We search for the biaxial strain in the (001) plane at which the strain normal to the plane of In4As3P (Pmm2) reaches 1.356 % within 0.300 %, using PBEsol calculations in VASP. The available settings are limited to -2.4, -1.2, +1.2 and +2.4 %.

We start at +1.2 % and obtain −1.440 %. We know that a crystal that is stretched in a plane usually gets thinner across it. As the present value is too low, the search continues with −2.4 % and obtains 2.650 %. From a straight line through the two most recent runs, the target lies at roughly −1.3 %. At −1.2 %, the closest available setting, we find 1.339 %. This satisfies the tolerance, and the search concludes.